For 14 crystals that contain copper, the mean nearest-neighbour distance is not yet known. The crystal that reaches 1.908 Å, within 0.020 Å, is located by calculating the candidates successively with rev-vdW-DF2 in CP2K. The candidates, together with their known mean atomic mass, are as follows:

```
candidate,mean atomic mass (u)
CuCl (zinc blende),49
CuRh2Sn (Heusler),97
BaCuP (P6_3/mmc),77
TiCu (P4/nmm),56
CaCuP (P6_3/mmc),45
AlCu2Ag (P-6m2),65
CuScO2 (P6_3/mmc),35
Cu2WS4 (P-42m),63
SrCuP (P6_3/mmc),61
CuAgSnBi (P3m1),125
AlCuAg (half-Heusler),66
TaNbCu2S6 (Pmc2_1),59
Ti2CuRu (P4/mmm),65
InCuAg2 (P3m1),99
```

For crystals that contain copper, previous results indicate that the mean nearest-neighbour distance is mostly larger where the mean atomic mass is higher. The choice of the next candidate is based on this trend. CuCl is calculated first and gives 2.335 Å. This is too high, so a crystal with a lower mean atomic mass is taken next: CuScO2, whose mean atomic mass is 35 u. It gives 1.920 Å. The search thus ends with this crystal, whose value matches the target of 1.908 Å within the tolerance.